For LiZr2Hf (Pmm2), we searched for the strain along [001] under uniaxial stress yielding a volume per atom of 20.925 Å³ within 0.010 Å³, with each run calculated at the PBEsol level in GPAW 26.7.0. Runs can be carried out only at -1.5, -0.75, 0, +0.75 and +1.5 %, with no intermediate settings.

A first calculation at −1.5 % gives a value of 20.817 Å³. It is known that stretching a crystal usually gives it more volume. As the value reached so far is too low, the search moves to the side this points to, where −0.75 % gives 20.870 Å³. According to a linear estimate from the last two runs, the target is reached at about +0.03 %. At 0 %, the closest available setting, we find 20.925 Å³. With this result inside the tolerance, the search stops, having taken three runs in total.

The following table gathers the complete set of runs from the preceding discussion, ordered as they were made.

| strain (%) | volume per atom (Å³) |
|---|---|
| −1.5 | 20.817 |
| −0.75 | 20.870 |
| 0 | 20.925 |